# The band gap of GaAlAs2 (P3m1) as a function of thickness of a film with (11-20) faces

Calculations with LDA, run in GPAW, were set up to find the thickness of a film with (11-20) faces at which the band gap of GaAlAs2 (P3m1) reached 1.862 eV, give or take 0.040 eV. The structures used here had first been relaxed with r2SCAN. Only a fixed set of settings was available for the simulations: 4, 8, 12 and 16 Å.

The initial run was made at 8 Å and gave 1.477 eV. That was too low, and a single run could not show which way to go, so a second run followed at 12 Å. It gave 1.192 eV.

Since the last step had gone the wrong way, a run at 4 Å, on the opposite side, followed. It gave 1.880 eV. With that, the target of 1.862 eV was met, and the search stopped.

For reference, the runs appear below in the sequence in which they were performed.

```
thickness (Å)	band gap (eV)
8	1.477
12	1.192
4	1.880
```